Looking through crystals that contain molybdenum for a given density of states near the Fermi level

I want to find which of 10 crystals that contain molybdenum has a density of states near the Fermi level of 0.931 states/eV per atom, within 0.030 states/eV per atom. I calculate the density of states near the Fermi level one candidate at a time with PBEsol in VASP 6.6.1. From earlier calculations I already have the mean nearest-neighbour distance for every candidate, listed below.

| candidate | structure | mean nearest-neighbour distance (Å) |
|---|---|---|
| RuWMo2 | Heusler | 2.69 |
| TaAlMoC | P-6m2 | 2.29 |
| HfNb2MoN4 | P2/m | 2.20 |
| WMoC2 | P6_3/mmc | 2.19 |
| Zr2HfMoSi4 | Pmmm | 2.64 |
| ScCrMo2 | P2/m | 2.64 |
| ZrVMoSi6 | P2 | 2.52 |
| Ti2Al6Mo | C222 | 2.65 |
| W4Mo3 | I4mm | 2.64 |
| Hf5MoC4 | P-3m1 | 2.20 |

In earlier results for crystals that contain molybdenum, the mean nearest-neighbour distance and the density of states near the Fermi level mostly rise together, with a larger mean nearest-neighbour distance usually meaning a higher density of states near the Fermi level. This guides my choice.

The first run, on ZrVMoSi6, gives 0.367 states/eV per atom.

The result is too low. Next is RuWMo2, whose mean nearest-neighbour distance is larger at 2.69 Å, and it gives 1.229 states/eV per atom.

To bring the value down I go to a smaller mean nearest-neighbour distance: Zr2HfMoSi4 at 2.64 Å gives 0.584 states/eV per atom.

The last two results define a straight line that reaches the target at a mean nearest-neighbour distance of about 2.67 Å. Of the candidates not yet calculated, Ti2Al6Mo (2.65 Å) is closest, and its result is 0.929 states/eV per atom.

I stopped here, since this crystal fits the target of 0.931 states/eV per atom.